In this example we ask at which share of Au replaced by Pd the mean nearest-neighbour distance of Au (fcc) reaches 2.87 Å, within 0.01 Å. We answer the question with calculations using PBEsol in VASP. It should be kept in mind that runs are possible at 0, 12.5, 62.5, 75 and 100 % and at no other settings.

The first run, at 0 %, gives 2.89 Å. Since the first run sat at the edge of the available settings and its value was too high, the remaining settings all lie on one side. Of these, 12.5 % is tried next and gives 2.87 Å. Since this value is close enough to the target of 2.87 Å, the search is complete. It took two runs.